Question: at which pressure does the density of MgO (rock salt) reach 3.712 g/cm³, within 0.009 g/cm³? I answer it with PBEsol calculations in VASP 6.6.1. Runs are possible at 0, 3, 6 and 9 GPa only, so I have to work with those points.

Starting point: 9 GPa, giving 3.773 g/cm³.

The last result is too high, and pressure raises the density. I therefore chose 6 GPa as the next setting. Result: 3.714 g/cm³. The run at 6 GPa gives 3.714 g/cm³, which meets the target. I stop here after two runs.